Among 14 crystals that contain silicon, we seek one with a density of 7.18 g/cm³ to within 0.20 g/cm³, calculating the density with PBEsol in VASP for one candidate at a time.

For each candidate, the mean atomic mass is available in advance and is shown below.

| candidate | mean atomic mass (u) |
|---|---|
| Si5GePb2 (Cm) | 78.43 |
| ScCuSi2O6 (C2/c) | 26.07 |
| Si3GeO8 (Immm) | 23.74 |
| CrFeSiGe (P2_1) | 52.14 |
| HfSi3O8 (Fmm2) | 32.56 |
| PdPt2RuSi4 (Pm) | 88.75 |
| Si3Pb (Fmm2) | 72.86 |
| Ta2MoSi5Ge (Cm) | 74.55 |
| SiGe2C (Cm) | 46.34 |
| Si3SnC4 (Amm2) | 31.38 |
| VNi2Si (Pmc2_1) | 49.10 |
| SiSn3Se8 (C2/m) | 84.67 |
| ZrCo6Si2Sn4 (P-6m2) | 75.06 |
| YScSi3N4O3 (Cmm2) | 26.85 |

Previous results for crystals that contain silicon reveal a positive correlation: those with a higher mean atomic mass mostly exhibit a higher density. This informs the order of evaluation. The initial calculation, for YScSi3N4O3, returns a density of 3.96 g/cm³. The result is below the target, so CrFeSiGe, with a higher mean atomic mass of 52.14 u, is calculated next and gives 7.25 g/cm³. This crystal thus satisfies the target, and the search ends after two runs in total.